### A search among crystals of space group I-4m2 for a prescribed elastic constant C11

Which of 8 crystals of space group I-4m2 has an elastic constant C11 of 305.02 GPa, within 9.00 GPa? The candidates are calculated one by one with PBE in VASP 6.6.1.

The formation energy of each candidate is known from earlier calculations and is listed below.

```
candidate   formation energy (eV/atom)
Al3SbAs2                         -0.35
GaIn2Sb3                         -0.12
Ga3SbAs2                         -0.26
Al3As2N                          -0.48
Zn5Te3Se2                        -0.54
In5Sb4As                         -0.13
Al2GaAs2P                        -0.48
ZrHfTiSiO8                       -3.18
```

In earlier results for crystals of space group I-4m2, the formation energy and the elastic constant C11 mostly move in opposite directions: a higher formation energy goes with a lower elastic constant C11. This is used to select candidates.

Starting with GaIn2Sb3, the calculation gives an elastic constant C11 of 69.62 GPa. With the value too low, ZrHfTiSiO8 is chosen next for its lower formation energy of -3.18 eV/atom. Its result is 346.97 GPa. With the value too high, Zn5Te3Se2 is chosen next for its higher formation energy of -0.54 eV/atom. Its result is 86.03 GPa. After three runs, no crystal satisfying the criterion has been found. The results obtained and the rule that directed the search indicate a formation energy in the range from -3.18 eV/atom to -0.54 eV/atom for the wanted crystal. No candidate that has not yet been tried lies in this range. The nearest value recorded is 346.97 GPa, for ZrHfTiSiO8.